## Selection of crystals that contain indium with a given effective electron mass

This section looks for an effective electron mass of 0.16 mₑ, to within 0.01 mₑ, among 10 crystals that contain indium. The effective electron mass of each candidate is computed separately with r2SCAN in VASP 6.6.1.

The minimum direct gap of each candidate, known from earlier calculations, is listed below.

| candidate | structure | minimum direct gap (eV) |
|---|---|---|
| In4AsP3 | Pmm2 | 0.754 |
| Al5InN6 | P4/mmm | 4.254 |
| In2Se3 | P6_1 | 1.552 |
| ScIn2BN4 | C2/m | 0.636 |
| Ga2InAsP2 | Cm | 1.300 |
| In2CdGeP4 | I-42m | 1.133 |
| Al2GaInSb2P2 | Cm | 0.344 |
| LiInSnO4 | Pmc2_1 | 2.737 |
| YAlIn2N4 | C2/m | 1.862 |
| AlGaInN3 | I4mm | 1.984 |

Among crystals that contain indium, a larger minimum direct gap has mostly gone with a larger effective electron mass in earlier results, and the search uses this as a guide.

Starting with LiInSnO4, the result is 0.30 mₑ. This is too high, so a crystal with a smaller minimum direct gap is next: In2Se3, with a minimum direct gap of 1.552 eV. It gives 0.16 mₑ. The crystal matches the target value 0.16 mₑ within the tolerance, which ends the search.